Matching a wanted mean nearest-neighbour distance among crystals that contain rhodium

My aim was a crystal with a mean nearest-neighbour distance of 2.174 Å, within 0.009 Å, chosen from 12 crystals that contain rhodium. I calculated each candidate's mean nearest-neighbour distance in turn with SevenNet-0 in SevenNet 0.13.0. Each candidate's mean atomic mass was available before the search:

```
candidate           mean atomic mass (u)
Sr3ZrRhO7 (I4mm)                   47.42
Mn3Al3Rh2 (P-6m2)                  56.45
PdRh (P4/mmm)                     104.66
Al3NiRh2 (P4/mmm)                  57.58
Rh3Ru (P6_3/mmc)                  102.45
Al4Ni2RhRu (R-3m)                  53.66
CdRh2Ge3 (Fmm2)                    89.35
LiRh2As (Heusler)                  71.92
TiRh (CsCl type)                   75.39
NiRh (WC type)                     80.80
MnCd2Rh (Heusler)                  95.67
NiRh3 (Cu3Au type)                 91.86
```

In earlier results for crystals that contain rhodium, a higher mean atomic mass is mostly paired with a larger mean nearest-neighbour distance. I used that pattern to decide which candidate to try.

I began with Rh3Ru and got 2.694 Å.

The result is above the target, so I picked Sr3ZrRhO7, whose mean atomic mass is lower at 47.42 u. It gives 2.169 Å.

That value is what I was looking for, so the search ends with this crystal.